**The mean nearest-neighbour distance of Ta2Nb2CN3 (Cm) as a function of strain along [100] under uniaxial stress, and where it meets the target**

The aim here is a mean nearest-neighbour distance of 2.170 Å for Ta2Nb2CN3 (Cm), accurate to 0.003 Å, and the setting to vary is the strain along [100] under uniaxial stress. All runs use PBEsol in VASP 6.6.1. We should keep in mind that runs can only be made at the following settings: -3, -2, -1 and 0 %.

The first run, at 0 %, gives 2.190 Å. The value so far is too high. Since stretching a crystal usually moves its atoms apart, the next setting should lie on the side this indicates, and so we take -1 %, which gives 2.178 Å. From a linear estimate based on the last two runs, the target should lie near -1.7 %. The run at -2 %, as close as the settings allow, gives 2.165 Å. No available setting meets the tolerance. The target of 2.170 Å lies between the results for the neighbouring settings -2 % and -1 %, yet both miss it by too much. The nearest is -2 %, with 2.165 Å, and linear interpolation places the target at roughly -1.6 %.